### Screening of crystals of four elements for bulk modulus

Calculations with Stillinger-Weber in LAMMPS, made for one candidate at a time, are used to identify which of 16 crystals of four elements has a bulk modulus of 56 GPa, within 1 GPa. Earlier calculations give the mean nearest-neighbour distance of each candidate, as listed below.

```
candidate           mean nearest-neighbour distance (Å)
Cd2Hg6Se3S5 (P3m1)                                 2.55
Zn2HgTe2S (P3m1)                                   2.56
Zn3CdSeS3 (Amm2)                                   2.40
Cd5HgTe5S (Cm)                                     2.71
Zn3Cd3Te4Se2 (Pm)                                  2.60
Zn3CdTeS3 (P3m1)                                   2.42
CdHgTeSe (P3m1)                                    2.67
Zn2CdHg3Te6 (P3m1)                                 2.71
Cd4Te2SeS (R3m)                                    2.64
Hg6TeSe3S2 (P3m1)                                  2.60
Cd2HgTe2Se (P3m1)                                  2.71
Zn3CdSe3S (R3m)                                    2.43
Cd4HgTe4Se (R3m)                                   2.74
Cd3HgTe3S (Pmm2)                                   2.67
CdHg2Te2Se (Imm2)                                  2.72
ZnCd4Se2S3 (Imm2)                                  2.48
```

Guided by earlier results for crystals of four elements, in which a larger mean nearest-neighbour distance mostly came with a lower bulk modulus, the search picks its candidates accordingly.

As a starting point, ZnCd4Se2S3 is calculated, giving a bulk modulus of 62 GPa. A larger mean nearest-neighbour distance is needed after this high result, and Cd2Hg6Se3S5, at 2.55 Å, is calculated next, giving 61 GPa. This is too high, so a crystal with a larger mean nearest-neighbour distance comes next: Zn3Cd3Te4Se2, whose mean nearest-neighbour distance is 2.60 Å. It gives 55 GPa. With this value inside the tolerance, the search is complete after three runs.